Among 13 crystals of space group P6_3/mmc, which one reaches a shear modulus of 34 GPa, to within 1 GPa? Candidates are calculated one by one with PET-OMat-S+D3(BJ) in UPET.

Below, the candidates are listed with their formation energy, taken from earlier calculations.

<table>
<tr><th>candidate</th><th>formation energy (eV/atom)</th></tr>
<tr><td>ScN</td><td>-1.9778</td></tr>
<tr><td>CaReH9</td><td>-0.2765</td></tr>
<tr><td>KHgSb</td><td>-0.3258</td></tr>
<tr><td>WS2</td><td>-0.9509</td></tr>
<tr><td>NaBeBi</td><td>0.0593</td></tr>
<tr><td>WMo3S8</td><td>-0.9961</td></tr>
<tr><td>CsHgSb</td><td>-0.3395</td></tr>
<tr><td>InTe</td><td>-0.2859</td></tr>
<tr><td>WSe2</td><td>-0.5561</td></tr>
<tr><td>MoSe2</td><td>-0.6836</td></tr>
<tr><td>SrReH9</td><td>-0.3182</td></tr>
<tr><td>InS</td><td>-0.6042</td></tr>
<tr><td>InSe</td><td>-0.4895</td></tr>
</table>

Earlier results for crystals of space group P6_3/mmc show that those with a higher formation energy mostly have a lower shear modulus. This guides the choice of the next candidate. I start with CaReH9, which gives 16 GPa. The result is below the target. I turn to a crystal with a lower formation energy, WS2 (-0.9509 eV/atom), which gives 39 GPa. The last two results, on a straight line, call for a formation energy near -0.8043 eV/atom. MoSe2 comes closest with -0.6836 eV/atom and gives 34 GPa. So this is the crystal that fits the target of 34 GPa. The search ends after three runs.